Using HSE06@PBE in GPAW, we look for the biaxial strain in the (001) plane at which Cs2AlGaS4 (C2) reaches a band gap of 4.26 eV, allowing 0.01 eV either way. The crystal structures had been relaxed with r2SCAN before these calculations. Runs can only be done at the following settings: -2.4, -1.2, 0, +1.2 and +2.4 %.

The first result, at 0 %, is 4.30 eV. The value is too high, but one run does not show the direction. We try +1.2 % next and get 4.26 eV. This falls inside the tolerance, so the search is finished.